This part searches for a value of the share of In replaced by Ga that brings the mean nearest-neighbour distance of InP (zinc blende) to 2.3810 Å. Results within 0.0100 Å count as a match. The method is PBE, and the program is CP2K. Results can be computed for 0, 25, 50, 75 and 100 %, but not for any other setting.

The first calculation is at 75 %. The result is 2.4233 Å. The first result is too high. It is not yet clear which way to go. To find out, a run at 100 % follows. It gives 2.3878 Å. The result matches 2.3810 Å within the tolerance. So the search stops after two runs.